## Locating a crystal with a chosen formation energy among crystals that contain germanium

Using SevenNet-l3i5 in SevenNet, we went through 15 crystals that contain germanium one candidate at a time, looking for one with a formation energy of -0.5564 eV/atom, within 0.0900 eV/atom. The mean nearest-neighbour distance of each candidate is known from earlier calculations and is listed below.

| candidate | structure | mean nearest-neighbour distance (Å) |
|---|---|---|
| SiGe4 | C2/m | 2.433 |
| CdGeAs2 | I-42d | 2.535 |
| GaGeSbS4 | I-4m2 | 2.521 |
| ZnCu2GeTeSe3 | P1 | 2.453 |
| V2GeC | P6_3/mmc | 2.189 |
| Co2ReGe | Heusler | 2.537 |
| MgGeO3 | R-3 | 1.920 |
| Zr2GeO6 | Immm | 2.134 |
| Ni4SiGe3 | Pm | 2.345 |
| SiGe2SnO8 | Immm | 1.862 |
| Si2Ge4SnPb | Pm | 2.498 |
| Ge7Sn | Pmm2 | 2.515 |
| GeSnTe2 | R-3m | 3.073 |
| Ge2N2O | Cmc2_1 | 1.804 |
| CuAgGeTe3 | Cm | 2.626 |

Earlier results for crystals that contain germanium show that those with a larger mean nearest-neighbour distance mostly have a higher formation energy, and we use this to guide the choice among them.

1. The first candidate is SiGe4, with a formation energy of -0.0002 eV/atom.
2. To bring the result down, we pick a crystal with a smaller mean nearest-neighbour distance, namely V2GeC (2.189 Å), and obtain -0.5220 eV/atom.

This is within the tolerance of the target value, so this crystal is the one we were looking for, found after two runs.